Among 12 crystals of space group P-3m1, one with an elastic constant C13 of 45 GPa within 10 GPa is sought. Candidates are calculated one after the other with SevenNet-l3i5 using SevenNet 0.13.0. Earlier calculations provide the mean nearest-neighbour distance for every candidate. These values are collected below.

```json
[
  {"candidate": "Ba2SrTi3O9", "mean nearest-neighbour distance (Å)": 2.1650},
  {"candidate": "HfTaC2", "mean nearest-neighbour distance (Å)": 2.3125},
  {"candidate": "HfMoN2", "mean nearest-neighbour distance (Å)": 2.2548},
  {"candidate": "LuScAl2O6", "mean nearest-neighbour distance (Å)": 1.9314},
  {"candidate": "RbAgBr2", "mean nearest-neighbour distance (Å)": 3.1068},
  {"candidate": "SrCd2F6", "mean nearest-neighbour distance (Å)": 2.3761},
  {"candidate": "HgSnPb4S6", "mean nearest-neighbour distance (Å)": 2.9282},
  {"candidate": "In2AuSb3", "mean nearest-neighbour distance (Å)": 2.9302},
  {"candidate": "TiMoN2", "mean nearest-neighbour distance (Å)": 2.1542},
  {"candidate": "Nb4BPO2", "mean nearest-neighbour distance (Å)": 2.3032},
  {"candidate": "AlInCu2Se4", "mean nearest-neighbour distance (Å)": 2.3613},
  {"candidate": "ZrMoN2", "mean nearest-neighbour distance (Å)": 2.2555}
]
```

In selecting candidates, use is made of the observation, based on earlier results for crystals of space group P-3m1, that a larger mean nearest-neighbour distance is mostly associated with a lower elastic constant C13.

Starting with HfMoN2, the calculated elastic constant C13 is 293 GPa.

The result is above the target, which points to a crystal with a larger mean nearest-neighbour distance. For RbAgBr2, with a mean nearest-neighbour distance of 3.1068 Å, the value obtained is 16 GPa.

A straight line through the last two results places the target at a mean nearest-neighbour distance of about 3.0176 Å. Of the remaining candidates, In2AuSb3 comes nearest, with 2.9302 Å, and it gives 32 GPa.

To raise the result, a candidate with a smaller mean nearest-neighbour distance is selected, namely HgSnPb4S6 (2.9282 Å). It yields 45 GPa.

The deviation from the target lies within the tolerance. This crystal is accordingly the one sought, found after four runs.